Among crystals of space group R-3m that contain copper: a crystal with a specified maximum zone-centre phonon frequency without LO shift

The aim is to find, among 11 crystals of space group R-3m that contain copper, one with a maximum zone-centre phonon frequency without LO shift of 190.55 cm⁻¹, to within 20.00 cm⁻¹. The maximum zone-centre phonon frequency without LO shift is calculated with SevenNet-0 in SevenNet, one candidate at a time.

For each candidate, the mean nearest-neighbour distance from earlier calculations is as follows.

| candidate | mean nearest-neighbour distance (Å) |
|---|---|
| GaCuF4 | 2.0612 |
| MnCuTe2 | 2.7755 |
| NaCu3O2 | 1.8993 |
| AlCu | 2.5987 |
| LiCuCl2 | 2.5539 |
| AlCuF4 | 1.9876 |
| NbCu | 2.7662 |
| ScCuF4 | 2.1606 |
| MnCuS2 | 2.4670 |
| InCuF4 | 2.2061 |
| CuAsF4 | 2.2055 |

For crystals of space group R-3m that contain copper, earlier data link a larger mean nearest-neighbour distance to a lower maximum zone-centre phonon frequency without LO shift in most cases, and this steers the selection.

A first calculation, for NaCu3O2, gives 631.71 cm⁻¹. That is too high. The next candidate has a larger mean nearest-neighbour distance: MnCuTe2 (2.7755 Å), which gives 170.10 cm⁻¹. Drawing a straight line through the last two points gives a mean nearest-neighbour distance of roughly 2.7367 Å. Nearest among the rest is NbCu (2.7662 Å), yielding 188.87 cm⁻¹. This crystal is the one sought, and the search ends.